For MnCoF4 (Cmmm), we vary the strain along [100] under uniaxial stress until the uniaxial stress matches -2.117 GPa to within 0.200 GPa, calculated with PBEsol in VASP. Only the settings -1.6, -0.8, +0.8 and +1.6 % are admissible for the calculations.

We start at -0.8 % and obtain -1.109 GPa. -1.6 % is chosen next because the value is too high and more stretching needs more tensile stress. This run gives -2.249 GPa. This value falls inside the tolerance, which concludes the search. Linear interpolation places exactly -2.117 GPa at roughly -1.507 %.